Aim: find the biaxial strain in the (001) plane at which K2Te (antifluorite) has a density of 2.415 g/cm³, within 0.006 g/cm³. The runs use PBE in SIESTA. Runs can only be done at -2, -1, 0, +1 and +2 %. Nothing in between is available.

A first calculation at 0 % comes out at 2.450 g/cm³. Because stretching a crystal usually lowers its density, and the current value is too high, +2 % is the setting to try next. It gives 2.385 g/cm³. Drawing a straight line through the last two points puts the target near +1.1 %. We run the nearest available setting, +1 %, and get 2.416 g/cm³. That is near enough to 2.415 g/cm³. Search finished after three runs.